A crystal with a chosen maximum zone-centre phonon frequency without LO shift among crystals of space group I-42d

There are 12 crystals of space group I-42d to choose from. We want one with a maximum zone-centre phonon frequency without LO shift of 824 cm⁻¹, give or take 20 cm⁻¹. We calculate one candidate at a time with PBEsol in VASP 6.6.1. The table below lists the bulk modulus of each candidate. These values come from earlier calculations.

| candidate | bulk modulus (GPa) |
|---|---|
| AlCuS2 | 91.0 |
| MgSiP2 | 75.7 |
| InBN2 | 228.6 |
| TlCuSe2 | 56.4 |
| Ga2SbP | 66.2 |
| CdGeP2 | 73.4 |
| BeGeN2 | 202.3 |
| MgSnAs2 | 51.3 |
| Ga2AsP | 77.3 |
| Ga2BiP | 59.1 |
| MgSiAs2 | 62.6 |
| Mg2GeO4 | 72.7 |

For crystals of space group I-42d, earlier results show that the bulk modulus and the maximum zone-centre phonon frequency without LO shift mostly rise together. So a higher bulk modulus points to a higher maximum zone-centre phonon frequency without LO shift. I chose candidates with this in mind.

First we calculate AlCuS2. It gives 436 cm⁻¹. The result is below the target. The next candidate should have a higher bulk modulus. We choose BeGeN2, at 202.3 GPa. It gives 761 cm⁻¹. Fitting a straight line to the last two results, we expect the target at a bulk modulus of about 223.9 GPa. The best match left is InBN2, with 228.6 GPa. This gives 824 cm⁻¹. This result is within the tolerance, so the search is over. This is the crystal we wanted.